What share of Te replaced by Se puts the volume per atom of TaNbTe8 (P422) at 26.483 Å³? Within 0.400 Å³ is good enough. We try settings one by one with r2SCAN in the unnamed code. Runs are possible at 0, 37.5, 50, 87.5 and 100 %. That's the full list.

We start at 37.5 %. That gives 27.521 Å³. The value is too high. To see which way it moves, we need a second run. At 50 % it's 26.592 Å³. Target met. At 50 % the result is 26.592 Å³, after two runs in total.